This section determines, by calculation with PBEsol in ABINIT 10.8.3, the biaxial strain in its plane that gives HfSnSe2S2 (single layer) a work function of 6.035 eV to within 0.010 eV. At settings other than -1.6, -0.8, 0 and +0.8 %, no runs could be done.

The first run, at 0 %, gives 6.104 eV. As the value is too high and its dependence on the setting is not yet known, a second calculation is performed at −0.8 %. It yields 6.037 eV. The result therefore agrees with the target of 6.035 eV within the tolerance, and no further run is needed.